## Screening crystals that contain gallium by minimum direct gap

The question is which of 13 crystals that contain gallium has a minimum direct gap of 5.2 eV, within 0.2 eV. We calculate the minimum direct gap one candidate at a time with HSE06 in VASP 6.6.1.

We already have the mean nearest-neighbour distance of every candidate from earlier calculations. The table sums it up.

```
candidate          structure  mean nearest-neighbour distance (Å)
GaAsO3                   R3m                               1.8236
GaCd2CuS4              I-42m                               2.3691
Ga2O3                   R-3c                               1.9258
Mg2GaAuS4              I-42m                               2.3554
GaBAsP                   R3m                               2.0939
Ga3Sb2As5               Imm2                               2.4858
AlGaAg2S4              I-42m                               2.3481
Ga4CdSb4Se               R3m                               2.6167
YGaO3       cubic perovskite                               2.0535
La2AlGaO6                R-3                               2.0181
Ga2In3P5               I-4m2                               2.4661
Sc3Al4GaN8                Cm                               1.9298
GaBAsP                  Pmm2                               2.1440
```

Earlier work on crystals that contain gallium gives a useful rule of thumb: larger mean nearest-neighbour distance, mostly smaller minimum direct gap. That is what steers the next pick. For the first candidate, Ga3Sb2As5, the minimum direct gap is 1.7 eV. The result is below target, so a smaller mean nearest-neighbour distance is called for. La2AlGaO6 has 2.0181 Å and comes out at 6.0 eV. From the last two runs, a linear estimate suggests a mean nearest-neighbour distance near 2.1051 Å. GaBAsP (R3m) is closest among the rest at 2.0939 Å, and it comes out at 2.0 eV. A straight line through the last two results puts the target at a mean nearest-neighbour distance of about 2.0333 Å. Of the crystals left, YGaO3 comes nearest, at 2.0535 Å, and it gives 5.0 eV. That matches the target of 5.2 eV, and the search ends with this crystal.